The biaxial strain in the (0001) plane giving Al3As2P (P3m1) a strain normal to the plane of 0.72 % (within 0.10 %) is sought. Each run uses PBE+D3(BJ) in GPAW. Runs are available only at -2.4, -1.2, +1.2 and +2.4 %.

First run at -2.4 % gives 1.34 %. Value so far is too high. Since a crystal that is stretched in a plane usually gets thinner across it, the next setting is +1.2 %, which gives -0.63 %.

Estimate by straight line: -1.3 %. Next run at -1.2 %: 0.66 %. That meets the tolerance. No further runs needed.